Using SevenNet 0.13.0 with SevenNet-l3i5, we calculate the mean nearest-neighbour distance of one candidate at a time until one of the 11 crystals that contain iridium comes within 0.0200 Å of 2.3039 Å.

The mean atomic mass of all candidates is known beforehand and is given in the table.

```
candidate	mean atomic mass (u)
Li2GaIr (F-43m)	68.96
CoIrRu2Si8 (R3m)	56.50
CoNiIrSi6 (Imm2)	53.15
IrRu (P-3m1)	146.64
IrPb (NiAs type)	199.71
Ir2SiGe (P2_1)	121.29
Ni3IrSi4 (Pm)	60.08
Co3IrSi8 (Cmmm)	49.47
Ir3Si (Cu3Au type)	151.19
CaIrS2O (Cmcm)	62.48
CoCuRhIr (P3m1)	104.40
```

We can use what is known about crystals that contain iridium. In earlier results, those with a higher mean atomic mass mostly had a larger mean nearest-neighbour distance, and we choose the next candidate accordingly.

The search starts at CoCuRhIr, and the mean nearest-neighbour distance we obtain is 2.5569 Å. Since we are above the target, we move to a lower mean atomic mass. The candidate is Co3IrSi8 (49.47 u), and it gives 2.3191 Å. That is within the tolerance, so this crystal is the one we wanted.